We seek the strain along [0001] under uniaxial stress at which the minimum direct gap of Be2CdHgS4 (P3m1) comes to 1.06 eV, within 0.02 eV. Each run is a calculation with PBEsol in SIESTA 5.4.2. Calculations can be run only at the settings -1.5, -0.75, 0, +0.75 and +1.5 %.

We begin at 0 %. The result is 0.88 eV. The result lies below the target. A single run cannot reveal the trend, so the next run is at -0.75 %. The value there is 0.98 eV. By a linear estimate, the target lies at about -1.35 %. The closest setting we can use is -1.5 %, which gives 1.06 eV. The tolerance is satisfied. The search therefore ends.